For TaNb2VN4 (Pmm2) we search for the biaxial strain in the (001) plane that gives a density of 9.78 g/cm³ within 0.02 g/cm³. Each run is a PET-OMAD-S+D3(BJ) calculation in UPET. Runs are possible only at 0, +1, +2 and +3 %.

Our first setting is 0 %. It gives 9.93 g/cm³. The value so far is too high. Since stretching a crystal usually lowers its density, the next setting to try is +2 %, which gives 9.65 g/cm³.

A straight line through the last two runs reaches the target at about +1.1 %. The nearest setting we can use is +1 %, and it gives 9.79 g/cm³. The result lies within the tolerance, and we stop the search at this point.